**Finding the biaxial strain in its plane at which Al2SeS (single layer) reaches a target minimum direct gap**

At which biaxial strain in its plane does the minimum direct gap of Al2SeS (single layer) reach 2.664 eV, within 0.005 eV? We answer this with PBE+D3 calculations in PySCF. We did not relax the structures again. They had been relaxed with PBEsol before. We can only run the calculation at -1.5, -0.75, 0, +0.75 and +1.5 %. No other settings are available.

At 0 %, the first run gives 2.702 eV.

Too high. With only one point, the direction is unclear. A run at -0.75 % gives 2.723 eV.

By a straight line through the last two runs, the target lies near +1.36 %. The nearest setting is +1.5 %. It yields 2.655 eV.

The runs at 0 % and +1.5 % bracket the target. The next run is at +0.75 %, in between. The result is 2.679 eV.

We end with the pair +0.75 % and +1.5 %. They are neighbours, and their results lie on either side of 2.664 eV. Neither is within the tolerance. The closer one is +1.5 %, at 2.655 eV. Along a straight line between the two results, the target would be reached at about +1.22 %.